### Finding the thickness of a film with (010) faces at which MgZnO2 (Pmc2_1) reaches a target mean nearest-neighbour distance

At which thickness of a film with (010) faces does the mean nearest-neighbour distance of MgZnO2 (Pmc2_1) reach 1.885 Å, within 0.003 Å? This question is answered by calculations with r2SCAN in the unnamed plane-wave code. Runs are available at 5.6, 11.2, 16.8 and 22.4 Å and at no other settings.

The first run, at 11.2 Å, gives 1.927 Å. Too high so far. To find out which way the value moves, we try 16.8 Å and obtain 1.940 Å. The value moved away from the target. The search therefore turns to 5.6 Å, on the other side, which gives 1.886 Å. Since this is within the tolerance, the search is complete.